## Searching crystals of space group Cmc2_1 for a target minimum optical phonon frequency

Target: minimum optical phonon frequency of 67.87 cm⁻¹ ± 1.00 cm⁻¹ among 11 crystals of space group Cmc2_1. Candidates are calculated one by one with MACE-MPA-0+D3(BJ) in MACE.

Candidates with their known mean atomic mass:

| candidate | mean atomic mass (u) |
|---|---|
| Na2GeS3 | 35.80 |
| Li2GeS3 | 30.45 |
| Zn2CdTe3 | 104.33 |
| GaInS3 | 56.14 |
| GeSb2O5 | 49.52 |
| Ti2N2O | 27.95 |
| ScTaO4 | 48.32 |
| Zn3Te2S | 80.57 |
| MgZnCdO3 | 41.68 |
| Mg2CdSeS2 | 50.69 |
| GaInO3 | 46.51 |

Earlier results for crystals of space group Cmc2_1 show that those with a higher mean atomic mass mostly have a lower minimum optical phonon frequency. This guides the choice of the next candidate.

Starting with Zn2CdTe3: 32.81 cm⁻¹.

To bring the value up, Zn3Te2S is chosen for its lower mean atomic mass (80.57 u). Result: 45.07 cm⁻¹.

Linear estimate: target near mean atomic mass 36.38 u. Na2GeS3, at 35.80 u, is closest among those left and gives 60.97 cm⁻¹.

The result is too low. Moving to a lower mean atomic mass, Li2GeS3 at 30.45 u gives 68.03 cm⁻¹.

That is within the tolerance around the target of 67.87 cm⁻¹, so this crystal is the answer. The search took four runs.